One at a time, 12 crystals that contain lead are calculated with r2SCAN0 in VASP 6.6.1 until one has a band gap of 4.5 eV, within 0.1 eV. The crystal structures come from an earlier relaxation with r2SCAN. For all candidates the mean atomic mass is known beforehand:

```
candidate           mean atomic mass (u)
TaFePb2O6 (Fm-3m)                   74.7
Zn5PbSe3S3 (Cm)                     72.3
Ti2SnPb3O9 (Pm)                     65.3
Hg5PbSe3S3 (Cm)                    128.6
TlPbBr3 (Pnma)                     130.3
BaZr2PbO6 (P4mm)                    62.3
MgHgPb2As4 (I-4)                   117.4
Rb2PbCl6 (Fm-3m)                    65.6
BaSn2PbO6 (P4/mmm)                  67.8
TlPbI3 (Pnma)                      158.5
Cd5PbSe3S3 (Cm)                     91.9
BaTi2PbO6 (P4mm)                    53.6
```

Among crystals that contain lead, a higher mean atomic mass mostly goes with lower values of band gap, according to earlier results. The search uses this.

First comes TaFePb2O6, which gives 4.2 eV.

Too low. Moving to a lower mean atomic mass, the next candidate is BaSn2PbO6 (67.8 u), which yields 4.0 eV.

Against the rule of thumb, BaSn2PbO6 moved the result away from the target. The mean atomic mass alone does not decide, and the search continues. Since the result falls short, the next pick has a lower mean atomic mass: BaZr2PbO6 at 62.3 u, yielding 5.5 eV.

The value is too high, so Rb2PbCl6 is tried next for its higher mean atomic mass of 65.6 u. It gives 3.2 eV.

That is too low, so a crystal with a lower mean atomic mass comes next: Ti2SnPb3O9, with 65.3 u. It gives 4.5 eV.

Being close enough to 4.5 eV, this crystal ends the search.